We look for the strain along [0001] under uniaxial stress that brings the effective hole mass of Mg4SiGeO8 (P3m1) to 3.35 mₑ, allowing a deviation of 0.02 mₑ. The runs are PBEsol calculations carried out in VASP. Calculations are available only at -1.6, -0.8, 0, +0.8 and +1.6 %, so the answer has to be chosen from among these settings.

Starting at 0 %, the result is 3.56 mₑ. This is too high, and with a single run it is not clear which way to go, so a second run is made at +0.8 %. It gives 3.68 mₑ. A straight line through the last two runs reaches the target at about -1.40 %. The nearest available setting is -1.6 %, which gives 3.35 mₑ. This is within the tolerance, so the search ends here after three runs.